Which of 11 crystals of space group Pn-3m has a formation energy of 0.382 eV/atom, within 0.020 eV/atom? Candidates are calculated one by one, using PBEsol in GPAW. Values of volume per atom from earlier calculations are available for all candidates and are given here.

| candidate | volume per atom (Å³) |
|---|---|
| Hg3P2 | 24.350 |
| Cu2O | 12.783 |
| Zn3As2 | 19.910 |
| Zn3Sb2 | 24.173 |
| Mg3CdGe2 | 21.692 |
| Sn3Sb2 | 34.864 |
| Cd3P2 | 23.061 |
| Ag2O | 17.402 |
| Zn3P2 | 17.741 |
| MgCd3Ge2 | 22.187 |
| Mg3P2 | 21.404 |

The selection draws on earlier results for crystals of space group Pn-3m, in which a larger volume per atom has mostly been accompanied by a higher formation energy.

The first calculation, for Cu2O, yields -0.348 eV/atom. Next comes Hg3P2, chosen for its larger volume per atom of 24.350 Å³ because the last result was too low, and it yields 0.392 eV/atom. This crystal meets the requirement, and no further candidates need checking.